Calculations with PET-OMAD-S in UPET determine the biaxial strain in the (11-20) plane at which the density of Zr2NbN3 (P-3m1) comes to 7.65 g/cm³, within 0.02 g/cm³. Runs are available only at 0, +1.2, +2.4 and +3.6 %.

A first calculation at 0 % yields 7.75 g/cm³. So far the value was too high. The next setting, +1.2 %, lies on the side indicated by the fact that stretching a crystal usually lowers its density. Its result was 7.64 g/cm³. This lies within the tolerance of the target, so the search ends. By interpolation, the value of exactly 7.65 g/cm³ corresponds to about +1.09 %.